Question: which of the 11 crystals of space group I-4m2 that contain oxygen has an elastic constant C44 of 82.6 GPa, within 2.0 GPa? The elastic constant C44 is calculated with SevenNet-l3i5 in SevenNet 0.13.0, one candidate at a time. The mean nearest-neighbour distance of each candidate is known from earlier calculations:

| candidate | mean nearest-neighbour distance (Å) |
|---|---|
| NbAlO4 | 1.95 |
| YTaSi2O8 | 1.73 |
| Zr2TiSiO8 | 1.80 |
| LaTaGe2O8 | 1.86 |
| ScTaO4 | 2.01 |
| LaTa2CuO7 | 2.04 |
| LaTaSi2O8 | 1.75 |
| VGaSi2O8 | 1.69 |
| ZrSi2SnO8 | 1.73 |
| LuNbGe2O8 | 1.83 |
| ZrHfGe2O8 | 1.83 |

In earlier results for crystals of space group I-4m2 that contain oxygen, the elastic constant C44 is mostly lower where the mean nearest-neighbour distance is larger. This is used to select among the candidates.

For Zr2TiSiO8, the first candidate, the elastic constant C44 is 46.8 GPa. The result falls short of the target. Next: YTaSi2O8, whose mean nearest-neighbour distance is smaller (1.73 Å). Result: 83.2 GPa. The result matches the target 82.6 GPa, so this is the crystal looked for. The search stops after two runs.